Which of the crystals that contain tantalum had the band gap we wanted

The search ran over 8 crystals that contain tantalum, looking for a band gap of 3.77 eV within 0.20 eV. Candidates were calculated one after another with TPSS in VASP. All the crystal structures had been relaxed beforehand with PBE, and those were the structures the calculations used. What we knew going in was the mean atomic mass of each candidate, shown below.

```
candidate         structure  mean atomic mass (u)
Sr2TaInO6              C2/m                  56.7
Sr2TiTaO6            P4/mmm                  50.0
NaTaO3     cubic perovskite                  50.4
TaNb3C4                Cmmm                  63.5
TaAlO4                 C2/m                  45.3
HfTaO4                 Cmmm                  70.6
Li2TaPO6                 R3                  32.2
Ta3SbO10                 Pm                  58.9
```

For crystals that contain tantalum, earlier results suggested that when the mean atomic mass was higher, the band gap was mostly smaller. That steered the choice.

Our first calculation was for Sr2TiTaO6 and gave a band gap of 0.00 eV. It was too low, so we went for a crystal with a lower mean atomic mass. That was Li2TaPO6, at 32.2 u, and it came out at 3.69 eV. That matched the target of 3.77 eV, and the search ended after two runs.